We want the number of layers at which GeS (Pnma) has a minimum direct gap of 2.111 eV, to within 0.020 eV, and we find it with HSE06@PBE calculations in GPAW 26.7.0. The atomic positions and cell shapes come from an earlier relaxation with rVV10. Runs are possible at 1, 2, 3 and 4 layers, and at no other settings.

The first run, at 1 layer, gives 2.627 eV. The opening run sat at one end of the range of settings, and its value was too high. With only one direction left to explore, we move to 3 layers, which produces 2.164 eV. The result moved toward the target without reaching it. A run further on, at 4 layers, gives 2.108 eV. This meets the target of 2.111 eV within the tolerance, so no further runs are needed. In all, the search took three runs.